The exercise asked which of 10 crystals that contain silicon had a minimum direct gap of 4.78 eV, within 0.20 eV. The minimum direct gap was calculated with SCAN in VASP 6.6.1, one candidate at a time. We took the crystal structures as previously relaxed with PBEsol.

The table below listed the candidates with their mean atomic mass, which was known before the search began.

```
candidate  structure  mean atomic mass (u)
CaLi2SiO4      I-42m                 18.25
Si14SnPb       P-42m                 44.94
Si2SnO6           C2                 30.10
Si2GeN4           Pm                 26.40
TiSi2SnO8      P-4m2                 29.23
Si4Ge            R3m                 36.99
Lu2Si2O7        C2/m                 47.10
SiO2          P6_222                 20.03
Si2SnO6         C222                 30.10
SiGe3             Cm                 61.49
```

The choice was guided by earlier results for crystals that contain silicon: among them, a higher mean atomic mass mostly came with a smaller minimum direct gap. The first candidate was Si2SnO6 (C222), whose minimum direct gap came out as 3.86 eV. Since the value was below the target, the search moved to a lower mean atomic mass with Si2GeN4, at 26.40 u, which gave 4.17 eV. Drawing a straight line through the last two results, we estimated that the target lay at a mean atomic mass of about 19.12 u. The closest remaining candidate was CaLi2SiO4 (18.25 u), which gave 6.62 eV. A straight line through the last two results put the target at a mean atomic mass of about 24.37 u. Of the remaining candidates, SiO2 came nearest, at 20.03 u, and gave 6.31 eV. After four runs, the search was stopped. The results gathered and the guiding rule placed the mean atomic mass of the wanted crystal between 20.03 u and 26.40 u, but no remaining candidate had a value there. Of the crystals computed, Si2GeN4 came closest, with 4.17 eV.